## Strain along [100] under uniaxial stress needed to reach a target minimum direct gap in Al2Ga2SiO8 (C2/m)

The task is to find the strain along [100] under uniaxial stress at which Al2Ga2SiO8 (C2/m) has a minimum direct gap of 3.44 eV, to within 0.01 eV. The calculations use PBEsol in VASP 6.6.1. The runs were limited to -0.8, 0, +0.8 and +1.6 %, and any answer has to be chosen from among these settings.

The search starts at +0.8 %, and the value there is 3.34 eV. The value is below the target. One run alone does not show the direction, so we try +1.6 % next and obtain 3.29 eV. A linear estimate from the last two results puts the target near -0.80 %. We run the closest available setting, -0.8 %, and obtain 3.44 eV. That result is close enough to the target of 3.44 eV, and no further runs are needed.

The table below lists every run described above, in the order in which it was carried out.

| strain (%) | minimum direct gap (eV) |
|---|---|
| 0.8 | 3.34 |
| 1.6 | 3.29 |
| -0.8 | 3.44 |